# Finding the biaxial strain in the (010) plane that gives Ni3PdSi2Ge2 (Pm) a chosen density

At which biaxial strain in the (010) plane does the density of Ni3PdSi2Ge2 (Pm) come to 7.42 g/cm³, within 0.01 g/cm³? Calculations with PBE in the unnamed code answer this. Runs are available only at the following settings: -1.5, -0.75, 0, +0.75 and +1.5 %.

The first run, at 0 %, gives 7.33 g/cm³.

Going to -0.75 % is the natural next step, because the value is too low and stretching a crystal usually lowers its density. The run at -0.75 % gives 7.37 g/cm³.

A linear estimate based on the last two runs suggests -1.69 %. Since -1.5 % is the nearest setting available, that is where the next run goes. It gives 7.42 g/cm³.

That is within the tolerance, so the search ends here.

Here is the full list of runs, kept in the order in which they were made.

| strain (%) | density (g/cm³) |
|---|---|
| 0 | 7.33 |
| -0.75 | 7.37 |
| -1.5 | 7.42 |